# The estimated Vickers hardness of crystals of four elements: a search for a target value

We have 9 crystals of four elements. We want one with an estimated Vickers hardness of 3.9 GPa, give or take 0.1 GPa. Each candidate is calculated in turn, using SevenNet-0 in SevenNet 0.13.0.

The table below lists the formation energy for each candidate. These values come from earlier calculations.

| candidate | formation energy (eV/atom) |
|---|---|
| In4SbAsP2 (P-42m) | -0.1637 |
| AlGaSbAs (R3m) | -0.2638 |
| Ga5Sb2As2P (R3m) | -0.2478 |
| Al4BSb2As3 (Imm2) | -0.1795 |
| Al3BAs2P2 (Pm) | -0.3308 |
| AlGaIn2Sb4 (Cm) | -0.1319 |
| AlGaIn3P5 (R3m) | -0.3175 |
| Al12Sb2AsP9 (Cm) | -0.5271 |
| Ga5SbAs2P2 (R3m) | -0.3097 |

We can use a trend seen in crystals of four elements. Those with a higher formation energy mostly have a lower estimated Vickers hardness.

1. We start with AlGaSbAs. The result is 3.0 GPa.
2. With the result below the target, the search moved to Al3BAs2P2, whose formation energy is lower at -0.3308 eV/atom, and obtained 5.2 GPa.
3. A linear estimate gives a formation energy of about -0.2912 eV/atom. We choose Ga5SbAs2P2, whose formation energy of -0.3097 eV/atom is the closest remaining. The calculation gives 3.7 GPa.
4. Since the value is too low, a crystal with a lower formation energy is chosen next. This is AlGaIn3P5, with -0.3175 eV/atom, and it gives 4.2 GPa.

The search is over, and it found no match. Keep in mind what the rule told us. The wanted formation energy lies between -0.3175 eV/atom and -0.3097 eV/atom. Every untried candidate falls outside this range. For reference, Ga5SbAs2P2 gave the closest result, 3.7 GPa.